Identification of a crystal with a given electronic permittivity among crystals of two elements

Among 10 crystals of two elements, one is sought whose electronic permittivity equals 8.665 to within 0.200. Candidates are calculated in turn with PBE, using VASP 6.6.1.

For each of the candidates, the band gap is already known from previous calculations and is shown below.

```json
[
  {"candidate": "MgSe", "structure": "rock salt", "band gap (eV)": 1.75},
  {"candidate": "Li3As", "structure": "Fm-3m", "band gap (eV)": 1.17},
  {"candidate": "GeO2", "structure": "P6_322", "band gap (eV)": 3.10},
  {"candidate": "CeO2", "structure": "I4_1/amd", "band gap (eV)": 1.68},
  {"candidate": "ScN", "structure": "zinc blende", "band gap (eV)": 2.42},
  {"candidate": "Na2S", "structure": "antifluorite", "band gap (eV)": 2.46},
  {"candidate": "HfO2", "structure": "P4_2/mnm", "band gap (eV)": 3.90},
  {"candidate": "CsF", "structure": "rock salt", "band gap (eV)": 5.26},
  {"candidate": "SiO2", "structure": "P4_12_12", "band gap (eV)": 5.50},
  {"candidate": "GeC7", "structure": "P-43m", "band gap (eV)": 2.41}
]
```

For crystals of two elements, previous results indicate that the electronic permittivity is mostly lower where the band gap is larger. The choice of the next candidate is based on this trend. Starting with Na2S, one obtains an electronic permittivity of 3.485. A smaller band gap is called for, as the last value was too low. For Li3As, with a band gap of 1.17 eV, the calculation gives 8.674. This crystal is the one sought, and the search concludes after two runs.